Target: a pressure of 0.9 GPa for InSb (zinc blende), within 0.1 GPa. Variable: uniaxial strain along z. Method: r2SCAN in the unnamed code. The settings at which a run can be performed are -3, -2.5, -2, -1.5 and -0.5 %, and no intermediate values are available.

A first calculation at -1.5 % gives 0.7 GPa. The current value is too low. Since stretching a crystal lowers the pressure in it, the next run moves to -2 %, which gives 0.9 GPa. The result matches 0.9 GPa within the tolerance. The search ends here.